Our question concerns AlGa3P2N2 (P3m1): for which biaxial strain in the (0001) plane is its mean nearest-neighbour distance equal to 2.088 Å, within a tolerance of 0.001 Å? We answer it by calculation, using UPET with PET-OMat-S. In the present case, a calculation can be run at 0, +0.8, +1.6 and +2.4 % only.

We begin at 0 % and obtain 2.071 Å.

The value so far is too low. We know that stretching a crystal usually moves its atoms apart, so the next setting to try is +0.8 %. It gives 2.076 Å.

If we draw a straight line through the last two runs, it meets the target at roughly +2.72 %. We therefore take the nearest available setting, +2.4 %, and obtain 2.087 Å.

The value agrees with the target of 2.088 Å within the tolerance, which concludes the search after three runs.